Finding the pressure that gives WSiSn2O8 (R3m) the wanted volume per atom

Problem: at which pressure does the volume per atom of WSiSn2O8 (R3m) reach 26.41 Å³, to within 0.04 Å³? We answer this with PBEsol calculations in VASP. Keep in mind that calculations are available only at 0, 0.5, 1 and 2 GPa, so the answer has to be one of these settings.

At 0 GPa, the first calculation yields 26.63 Å³.

So far the result is too high. Recall that pressure lowers the volume per atom. Following that, we try 0.5 GPa next and obtain 26.42 Å³. This meets the target of 26.41 Å³ within the tolerance, so no further runs are needed.